Identification among crystals that contain lead of a crystal with a given band gap

The aim is to identify, among 10 crystals that contain lead, one whose band gap equals 0.40 eV within 0.10 eV. Each candidate is calculated separately in CP2K 2026.2 using PBE. The following table lists the formation energy of the candidates, taken from previous calculations.

| candidate | structure | formation energy (eV/atom) |
|---|---|---|
| Ge3PbTe2SeS | Pm | −0.27 |
| BaTi2PbO6 | Amm2 | −2.71 |
| Cs2NaPb3I9 | P-3m1 | −1.08 |
| La2ZrPbO6 | R-3 | −2.84 |
| Si3Ge4Pb | Cm | 0.17 |
| Pb4P | I4/mmm | 0.11 |
| LiPb | CsCl type | −0.27 |
| Sr2ZrPbO6 | Amm2 | −2.42 |
| HfTi2Pb3O9 | P4mm | −2.40 |
| Cd2PbO4 | I4/mmm | −0.60 |

In earlier results for crystals that contain lead, those with a higher formation energy have, for the most part, a smaller band gap. The selection of candidates takes this into account. The search begins with HfTi2Pb3O9, for which the calculated band gap is 1.72 eV. Too high, so Cs2NaPb3I9 is tried next, with a higher formation energy of −1.08 eV/atom. Its result is 1.41 eV. With the value too high, Pb4P is chosen next for its higher formation energy of 0.11 eV/atom. The calculation returns 0.00 eV. This lies below the target. With its lower formation energy of −0.27 eV/atom, Ge3PbTe2SeS is calculated next and gives 0.34 eV. This lies within the tolerance around the target of 0.40 eV, so this crystal is the one sought. The search required four runs.